Which biaxial strain in the (0001) plane sets the maximum zone-centre phonon frequency without LO shift of Ta2C (CdI2 type) to a given value

Calculations with PBEsol in VASP were used to find the biaxial strain in the (0001) plane at which the maximum zone-centre phonon frequency without LO shift of Ta2C (CdI2 type) is 680.21 cm⁻¹, within 1.00 cm⁻¹. There are no runs outside -1.5, -1, -0.5 and 0 %, so intermediate settings cannot be checked.

The initial calculation at −1.5 % gives 686.23 cm⁻¹. Result of the first run is too high, and it was taken at the outermost setting. The search therefore continues on the only side left, with −0.5 %, giving 673.21 cm⁻¹. Fitting a line through the last two results puts the target near −1.04 %. I ran the nearest setting, −1 %: 679.80 cm⁻¹. That is within the tolerance of the target, so the search stops here after three runs.